### Target mean nearest-neighbour distance among crystals of space group I4/mmm

Calculations with LAK in VASP were made, one candidate at a time, to find which of 12 crystals of space group I4/mmm had a mean nearest-neighbour distance of 2.1906 Å within 0.0200 Å.

For all candidates the mean atomic mass was known in advance:

| candidate | mean atomic mass (u) |
|---|---|
| LaRu2Si2 | 79.4 |
| Ti2WN3 | 53.6 |
| ZrH2 | 31.1 |
| TiH2 | 16.6 |
| SrAg2Si2 | 71.9 |
| CaCo2Ge2 | 60.6 |
| Hf3Ti2N5 | 70.1 |
| TaAl3 | 65.5 |
| K2CaH4 | 17.5 |
| SrAu2Si2 | 107.5 |
| HfH2 | 60.2 |
| ZrPb2O4 | 81.4 |

The choice was guided by earlier results for crystals of space group I4/mmm, in which a higher mean atomic mass mostly went with a larger mean nearest-neighbour distance.

1. The calculation for ZrH2, taken first, gave 2.1023 Å.
2. The result was too low. Next came HfH2, with a higher mean atomic mass of 60.2 u, which gave 2.0542 Å.
3. Against the rule of thumb, HfH2 took the result further from the target. The mean atomic mass was clearly not the only factor, and the search continued. Since the value fell short of the target, Hf3Ti2N5, with its higher mean atomic mass of 70.1 u, was taken next, giving 2.2010 Å.

The crystal sought had been found, after three runs.